We seek the share of Si replaced by Ta at which Si3Ge2PbC2 (Cmm2) has a density of 8.661 g/cm³, to within 0.200 g/cm³, and we use PBE in VASP 6.6.1 to find it. We can run the calculation only at 0, 33.3, 66.7 and 100 %.

We start the search at 33.3 %, which gives 6.867 g/cm³. We are below the target but cannot yet tell which way to move, so we calculate at 100 % as well. This gives 9.389 g/cm³. A straight line through the last two runs reaches the target at about 81 %. The nearest available setting is 66.7 %, and it gives 8.231 g/cm³. Both 66.7 % and 100 %, two adjacent settings, miss the tolerance, although their results enclose the target 8.661 g/cm³. The best available choice is 66.7 %, with 8.231 g/cm³. Linear interpolation between the two results gives about 79 % as the point where the target lies.